Progress on a search of crystals that contain bismuth by shear modulus

Which of the 13 crystals that contain bismuth reaches a shear modulus of 47 GPa, within 2 GPa? We answer this by calculating candidates one at a time with MACE-MPA-0 in MACE 0.3.16. For each candidate, the volume per atom is known from previous calculations, as listed below.

| candidate | structure | volume per atom (Å³) |
|---|---|---|
| LaBi3O8 | Cm | 15.479 |
| LiSn2BiO6 | P4/mmm | 13.400 |
| Ba2NbBiO6 | Fm-3m | 16.603 |
| BaSrMg4Bi4 | P-3m1 | 33.643 |
| AlInBiAs | P3m1 | 30.830 |
| Li2BiSbS4 | P4/mmm | 20.999 |
| LaLuBiSb | R3m | 32.492 |
| Hf4BiAsP2 | P-6m2 | 20.085 |
| Li6BiSbO8 | P2 | 10.297 |
| RbLi6BiO6 | R-3m | 11.477 |
| TaSn2BiO6 | R-3 | 15.647 |
| ZrZn4Bi2P2 | P4/mmm | 23.314 |
| MgZrBi2 | R-3m | 27.509 |

Within crystals that contain bismuth, earlier results link a larger volume per atom to a lower shear modulus in most cases. This relation shapes the choice of candidates.

1. A first run for LaBi3O8 yields 36 GPa.
2. The target lies higher, so we went to a crystal with a smaller volume per atom: Li6BiSbO8, at 10.297 Å³, which gives 48 GPa.

This is within the tolerance, so this crystal is the one sought.